### The biaxial strain in the (11-20) plane at which AlN (wurtzite) reaches a chosen minimum direct gap

At which biaxial strain in the (11-20) plane does AlN (wurtzite) have a minimum direct gap of 4.041 eV, within 0.010 eV? To find out, we run PBE calculations in Elk 10.4.9 at several settings. Before these calculations, the structures were relaxed with PBEsol, which is not the method used for the values themselves. Here the available settings are 0, +0.8, +1.6 and +2.4 %, and results exist for no others.

The search opens with a run at 0 %, which gives 4.186 eV.
We started at one end of the available settings, and the value there is too high. Only the settings on the opposite side can help, so the next run uses +0.8 % and yields 4.120 eV.
On a straight line through the last two points, the target lies at about +1.76 %. The closest setting we can use is +1.6 %, and there the result is 4.044 eV.
The result agrees with 4.041 eV to within the tolerance, and no further runs are needed.